We look for a maximum gap near the Fermi level of 2.0 eV, within 0.1 eV, among 13 carbon-doped crystals. Each candidate is calculated separately. The method is r2SCAN, the unnamed program. Below is the distance to the site's neighbours of each candidate, as found in earlier calculations.

| candidate | crystal structure | defect | mean distance to neighbours (Å) |
|---|---|---|---|
| ZnTe | zinc blende | C-doped, cell of 32 atoms | 2.453 |
| CdSiN2 | Pna2_1 | C-doped, cell of 32 atoms | 1.840 |
| Si3Ge3N8 | P-6 | C-doped, cell of 42 atoms | 1.852 |
| Sc3Ga2InN6 | Cm | C-doped, cell of 24 atoms | 2.239 |
| GeTe | R3m | C-doped, cell of 54 atoms | 2.301 |
| Si5Ge4Sn | Imm2 | C-doped, cell of 50 atoms | 2.080 |
| CuSbS2 | Pnma | C-doped, cell of 32 atoms | 2.026 |
| ScN | P6_3/mmc | C-doped, cell of 32 atoms | 2.215 |
| Al4GaInN6 | Cm | C-doped, cell of 48 atoms | 2.001 |
| YSc2InN4 | I-4m2 | C-doped, cell of 32 atoms | 2.340 |
| SiGe | R-3m | C-doped, cell of 28 atoms | 2.042 |
| Si5GeN8 | Pm | C-doped, cell of 28 atoms | 1.821 |
| ZrP2S6 | P4_2/m | C-doped, cell of 36 atoms | 1.829 |

Among carbon-doped crystals, a larger distance to the site's neighbours mostly goes with a smaller maximum gap near the Fermi level. Earlier results show this. It guides our choice. The first candidate is C-doped Sc3Ga2InN6. Its maximum gap near the Fermi level comes out as 1.4 eV. This lies below the target. So we move to a smaller distance to the site's neighbours. C-doped Si5Ge4Sn has 2.080 Å and gives 0.3 eV. This goes against our guide. The result for C-doped Si5Ge4Sn is further from the target. Clearly the distance to the site's neighbours does not decide everything. The search goes on. Since the result falls short of the target, the next candidate has a smaller distance to the site's neighbours. I took C-doped Si5GeN8 (1.821 Å) and obtained 2.9 eV. The straight line through the last two results reaches the target at a distance to the site's neighbours of about 1.911 Å, and C-doped Si3Ge3N8 (1.852 Å) is closest among those left. It gives 2.1 eV. So this is the crystal we were looking for.